### Tuning the volume per atom of GaAlAs2 (R3m) through the biaxial strain in the (0001) plane

Our task concerns GaAlAs2 (R3m). We look for the biaxial strain in the (0001) plane at which its volume per atom is 24.1 Å³, within 0.1 Å³. The calculations use PW91 and run in GPAW 26.7.0. Keep in mind that only a few settings are available. They are -1, 0, +1 and +2 %.

The first run is at −1 %. It gives 23.3 Å³.

The current value is too low. Here the physics helps, since stretching a crystal usually gives it more volume. The next setting is therefore +1 %. It gives 24.1 Å³. That is what we wanted. The target of 24.1 Å³ is reached within the tolerance, and the search ends after two runs.